This search looks for the share of Co replaced by Ir at which the lattice parameter a of Co2W (cubic Laves) comes to 6.997 Å, within 0.030 Å. Each run uses PBEsol in VASP. Only the values 0, 25, 50, 75 and 100 % can be sampled in the calculations.

We start at 100 %. The result is 7.151 Å.

Run one used the outermost setting, and the value came out too high. The remaining settings are all on one side. The search moved to 75 %. This run gave 7.012 Å.

The result is within the tolerance, so the search stops. In total we made two runs.